The task: find the pressure at which CsPbI3 (cubic perovskite) has a maximum zone-centre phonon frequency without LO shift of 126.95 cm⁻¹, to within 3.00 cm⁻¹. Each run is a PBE calculation in VASP 6.6.1. The choice is limited to 0, 1, 2, 3 and 4 GPa, the only settings at which runs can be made.

A first run at 0 GPa gives 58.93 cm⁻¹. The first result, taken at an end of the range, was too low. That leaves settings on one side only, so we go on with 2 GPa, which yields 99.43 cm⁻¹. From the last two runs, a linear estimate puts the target at about 3.4 GPa. At 3 GPa, the nearest available setting, the result is 114.06 cm⁻¹. A straight line through the last two runs reaches the target at about 3.9 GPa. The nearest available setting is 4 GPa, which gives 126.19 cm⁻¹. This is within the tolerance, so the search stops here.

For reference, the table gives every run in the order in which it was done.

```
pressure (GPa)  max. phonon at Γ, no LO shift (cm⁻¹)
0                                              58.93
2                                              99.43
3                                             114.06
4                                             126.19
```